## Band gap of GeSnO4 (Cmmm) as a function of strain along [100] under uniaxial stress

At which strain along [100] under uniaxial stress does the band gap of GeSnO4 (Cmmm) reach 0.838 eV, within 0.010 eV? We answer this with PBEsol calculations in VASP. Settings available for runs: 0, +1.5, +3 and +4.5 %. Intermediate values are not covered.

Starting at 0 %, the result is 0.929 eV.

+1.5 % is tried next and gives 0.832 eV. It was the only direction left, because the first run used an extreme setting and its value was too high. The result lies within the tolerance, and the search ends after two runs.